To locate the share of Hf replaced by Mn at which HfNb2 (P-3m1) attains a distance to the site's neighbours of 3.0076 Å within 0.0030 Å, we performed PET-MAD-S 1.6 calculations in UPET at several settings. The setup permits computations at 0, 8.33, 16.67 and 25 %, and no further settings are included in the series.

The first run, at 0 %, gives 3.1225 Å. The extreme setting used in the first run produced a value that was too high, which leaves only one side of the range open. The run with 8.33 % follows and gives 3.0176 Å.

The change moved the value toward the target without reaching it. The next run is therefore made further on, at 16.67 %, and yields 3.0143 Å. Moving on in the same direction, as the last step did not go far enough, we calculate at 25 % and obtain 3.0080 Å. The target of 3.0076 Å is thus met within the tolerance, which concludes the search.